A search over biaxial strain in the (0001) plane for a chosen minimum direct gap of CdH2O2 (P-3m1)

Calculations with HSE06@PBE in GPAW were used to determine at which biaxial strain in the (0001) plane the minimum direct gap of CdH2O2 (P-3m1) came to 3.62 eV, within 0.01 eV. Relaxation of the crystal structures had been carried out beforehand with PBE+D3(BJ). The calculations were restricted to the settings -1, 0, +1 and +2 %, and no other values were accessible.

The first run, at 0 %, gave 3.68 eV. The value lay above the target, but one run did not indicate the direction of change. A second run at +1 % gave 3.65 eV. A linear estimate from the last two runs put the target at about +2.0 %, so the next run was made at the nearest available setting, +2 %. It gave 3.61 eV. This met the target within the tolerance, which concluded the search.